For MnFeNi6 (Fm-3m), we want to find the share of Ni replaced by Pt at which the lattice parameter a comes to 7.659 Å, within 0.040 Å. We answer this with calculations using PBEsol in the unnamed code. It helps to know from the start that runs are possible only at 0, 33.3, 83.3 and 100 % and at no setting in between.

We begin at 100 %. This first run gives 7.732 Å. With 33.3 %, the next run gives 7.279 Å. We chose this setting because the first run, made at one end of the range, gave a value that was too high, which leaves only the settings on one side. The last two runs define a straight line, and that line reaches the target near 89 %. The closest setting on offer is 83.3 %. It gives 7.638 Å. This is close enough to the target of 7.659 Å, so the search ends after three runs.